This page tracks a search through 13 crystals that contain copper for a formation energy of -2.45 eV/atom within 0.10 eV/atom, with each candidate calculated separately in VASP at the PBE+U level. The following table lists the mean atomic mass of all candidates, which is already available.

| candidate | mean atomic mass (u) |
|---|---|
| Na2VCuF6 (P2_1/c) | 27.45 |
| Na4MnCu3F12 (Im-3m) | 28.28 |
| RbCoCu2O3 (Pnma) | 45.64 |
| Cr2NiCu3O6 (C2/m) | 37.44 |
| CsCrCuF6 (C2/c) | 40.27 |
| CoCuF5 (Pnma) | 31.07 |
| EuZn2Cu9 (P6_3/mmc) | 71.22 |
| Cs3CrCuO4 (Amm2) | 64.25 |
| Eu2Cu5Si8 (P-3m1) | 56.42 |
| EuScCu12As7 (P-6) | 70.66 |
| Gd2Mn3Cu9P7 (Pm) | 60.38 |
| Gd5In3Cu2 (Cmcm) | 125.78 |
| Cr2CuF7 (C2/c) | 30.05 |

Among crystals that contain copper, a higher mean atomic mass has mostly gone together with a higher formation energy in earlier results. We use this to choose the next candidate. A first calculation for Gd2Mn3Cu9P7 gives a formation energy of -0.44 eV/atom. Because the result is too high, we choose Na2VCuF6 next, whose mean atomic mass of 27.45 u is lower. Its value is -2.75 eV/atom. The linear estimate from the last two results is a mean atomic mass of about 31.73 u, so we take CoCuF5, whose mean atomic mass of 31.07 u is nearest among those left. It gives -2.02 eV/atom. The target lies below this value. The next crystal should have a lower mean atomic mass, and Na4MnCu3F12, at 28.28 u, is chosen. Its result is -2.43 eV/atom. Since the result agrees with the target value, -2.45 eV/atom, within the tolerance, this is the crystal we wanted.